Among 12 crystals of space group R3m, the one sought has a bulk modulus of 60.20 GPa, allowing 7.00 GPa. Its bulk modulus is obtained candidate by candidate with MACE-MPA-0+D3(BJ) in MACE.

Known values of the formation energy from earlier calculations are collected for all candidates here.

| candidate | formation energy (eV/atom) |
|---|---|
| YSc2Al2N5 | -1.638 |
| Hg4Te3Se | -0.112 |
| Zn3Be2Se2S3 | -0.807 |
| ScZn3InO6 | -2.025 |
| YSc3GaN5 | -1.641 |
| YSc3AlN5 | -1.836 |
| YSc3InN5 | -1.581 |
| Al4GaSb4P | -0.137 |
| MgCd4Te2Se3 | -0.587 |
| Ga2In2Sb3As | -0.098 |
| BiSbSe3 | -0.376 |
| Zn4TeSe3 | -0.592 |

Among crystals of space group R3m, a higher formation energy has mostly gone with a lower bulk modulus in earlier results, and the search uses this to choose. MgCd4Te2Se3 comes first. Its bulk modulus is 41.90 GPa. With the result too low, Zn3Be2Se2S3 is chosen for its lower formation energy of -0.807 eV/atom. It returns 78.71 GPa. A straight line through the last two results puts the target at a formation energy of about -0.696 eV/atom. Of the remaining candidates, Zn4TeSe3 comes nearest (-0.592 eV/atom) and gives 58.77 GPa. Here the crystal that was looked for is found, and no further candidates are needed.